**Search over thickness of a film with (110) faces for a given band gap in LiF (rock salt)**

For LiF (rock salt), the thickness of a film with (110) faces that gives a band gap of 5.63 eV, within 0.02 eV, is sought here with PBE+D3(BJ) in Quantum ESPRESSO. r2SCAN was used beforehand to relax the crystal structures. The accessible settings are limited to 4.3, 7.2, 10.1 and 12.9 Å, and no intermediate values can be run.

The first run, at 7.2 Å, gives 6.00 eV. The result lies above the target, but one run cannot tell which way to move. At 10.1 Å, the second run gives 6.05 eV.

This moved away from the target, so 4.3 Å, on the other side, is tried next and gives 5.64 eV. The search is complete, since this value is within the tolerance.